### RuSi (CsCl type): finding the pressure that gives the wanted mean nearest-neighbour distance

At which pressure does the mean nearest-neighbour distance of RuSi (CsCl type) reach 2.527 Å, within 0.002 Å? I answered this with PBE calculations in GPAW 26.7.0. The only settings available for runs are 0, 3, 6 and 12 GPa.

The first run, at 0 GPa, gives 2.546 Å. The result so far is too high. Since pressure usually brings the atoms closer together, I moved to 3 GPa, which gives 2.536 Å.

From a linear estimate over the last two runs, the target should be near 5.7 GPa. The nearest setting I can use is 6 GPa: 2.527 Å. That is within the tolerance, so the search ends here.